Biaxial strain in the (001) plane required for a given isotopically pure lattice thermal conductivity at 300 K of GaAlSb2 (P-4m2)

Target: isotopically pure lattice thermal conductivity at 300 K of GaAlSb2 (P-4m2) equal to 30.88 W/(m K) ± 0.20 W/(m K), varying the biaxial strain in the (001) plane. Method: PET-OMat-S+D3(BJ), run in UPET 0.3.1. The set of permitted settings is restricted to 0, +0.75, +1.5 and +2.25 %.

A first calculation at 0 % returns 32.99 W/(m K). An extreme setting was used first and gave a value above the target. The search is thus confined to the settings on the opposite side, of which +1.5 % is taken next. It yields 31.01 W/(m K). With this result the target of 30.88 W/(m K) is reached within the tolerance, and the search stops.